## Finding the thickness of a film with (010) faces at which NiAuSn8 (C222) reaches a target surface energy

The aim was to find the thickness of a film with (010) faces that brings the surface energy of NiAuSn8 (C222) to 0.431 J/m², within a tolerance of 0.005 J/m², on the basis of LDA calculations carried out in the unnamed code. Runs can be carried out only at 5.7, 11.4, 17.1 and 22.8 Å, with no intermediate settings.

We began at 17.1 Å, which yields 0.521 J/m². This is too high, and since a single run does not show which direction to take, a second run was made at 5.7 Å, giving 0.430 J/m². Since this is within the tolerance, the search is complete after two runs.